## Films that contain aluminium: search for a given ionisation energy

Goal: find among 8 films that contain aluminium a crystal whose ionisation energy is 4.793 eV, within 0.030 eV. Each candidate was calculated separately with PBEsol in GPAW 26.7.0. The band gap of each candidate was already known from earlier calculations and is listed below.

```
candidate,crystal structure,film,band gap (eV)
AlGa2SbAs2(100),Imm2,4.1 Å,1.0
InAlSb2(110),I-42d,9.0 Å,0.8
Al2BAs3(010),–,"11 Å, As at the surface",0.6
Al6SbAs2P3(100),C2,18.0 Å,0.7
Al5Sb3P2(11-20),–,"11 Å, P at the surface",1.3
Al2GaSb3(010),Imm2,13.0 Å,0.6
GaAlSb2(11-20),R3m,10.9 Å,0.5
AlBP2(11-20),R3m,5.3 Å,0.6
```

The choice followed earlier results for films that contain aluminium, in which a larger band gap was mostly accompanied by a higher ionisation energy.

1. The first candidate was GaAlSb2(11-20), and its ionisation energy came out as 4.701 eV.
2. This was too low, so a crystal with a larger band gap came next: Al2BAs3(010), whose band gap is 0.6 eV. It gave 4.541 eV.
3. The result for Al2BAs3(010) moved away from the target, against the rule of thumb, so the band gap was not all that counted. The search went on. Since the result was too low, we chose InAlSb2(110), with a larger band gap (0.8 eV). Its result was 4.774 eV.

That matched the target of 4.793 eV, and no further crystals were checked.